Which of 12 crystals of space group Pmmm has a Debye temperature of 367.0 K, within 7.0 K? Calculations with SevenNet-0 in SevenNet, one candidate at a time, can find out.

For every candidate, the volume per atom is known from previous calculations:

\begin{tabular}{lr}
\hline
candidate & volume per atom (Å³) \\
\hline
FeCoPt2 & 13.5 \\
FeCoPd2 & 13.6 \\
FeCoPtRh & 13.2 \\
CoCuAuSn & 15.6 \\
FeCoNiRe & 11.7 \\
FeCoNi2 & 11.0 \\
Co2NiPd & 12.2 \\
BaSrCoNiO5 & 13.5 \\
HfTaNb2O8 & 12.4 \\
NiPtRhRu & 13.7 \\
Co2Cu2AgAuSn2 & 15.5 \\
Li2MgAg & 18.2 \\
\hline
\end{tabular}

For crystals of space group Pmmm, earlier calculations suggest that the Debye temperature is mostly lower when the volume per atom is larger. The choice of candidates follows that trend. The first candidate is FeCoPt2, and its Debye temperature comes out as 292.0 K. Since the value is below the target, FeCoNiRe follows, its volume per atom of 11.7 Å³ being smaller. It returns 357.5 K. A linear estimate aims at a volume per atom of about 11.4 Å³, and FeCoNi2, at 11.0 Å³, is the nearest candidate remaining. It gives 362.5 K. That matches the target of 367.0 K, so this crystal is the one sought.